At what share of W replaced by Mo does the maximum zone-centre vibration frequency of WO3 (P4/ncc) reach 1069 cm⁻¹, to within 2 cm⁻¹? This is answered with a series of r2SCAN calculations in the unnamed plane-wave code. No intermediate settings are available, as runs are limited to 0, 25, 50, 75 and 100 %.

Starting at 100 % gives a value of 1033 cm⁻¹. With the first run at the limit of the range giving too low a value, the remaining settings all lie on one side of it. Of these, 75 % is taken next. The result is 1046 cm⁻¹. A straight line through the last two runs reaches the target at about 31 %. The nearest available setting is 25 %, which gives 1069 cm⁻¹. With this value inside the tolerance, the workflow finishes.